Goal: pick, from 10 crystals of space group R3m, a crystal with a mean nearest-neighbour distance of 2.50 Å within 0.03 Å. The mean nearest-neighbour distance comes from MACE-MPA-0 runs in MACE 0.3.16, one candidate at a time. We have the mean atomic mass for all candidates in advance, as listed here.

```
candidate    mean atomic mass (u)
Co2Ni3Cu2                   60.15
Ni3PtPb4                   149.99
Li2CdGe2Sn                  65.04
Ti2Si3Sn2C3                 45.34
BiSb6As                    126.81
TiNbSiC                     45.22
KNaNb2O6                    34.39
Ga2In3As5                   85.85
Al2In3As3P2                 68.51
Hg2SbCl                    139.60
```

Earlier results for crystals of space group R3m show that a higher mean atomic mass mostly goes with a larger mean nearest-neighbour distance. This guides the choice of the next candidate.

We start with Li2CdGe2Sn, which gives 2.68 Å. Too high. The next choice is KNaNb2O6, with a lower mean atomic mass of 34.39 u, and it returns 2.06 Å. The straight line through the two latest results hits the target near a mean atomic mass of 56.14 u. Co2Ni3Cu2, at 60.15 u, is the nearest remaining choice and returns 2.49 Å. This crystal fits the target of 2.50 Å, and the search stops here.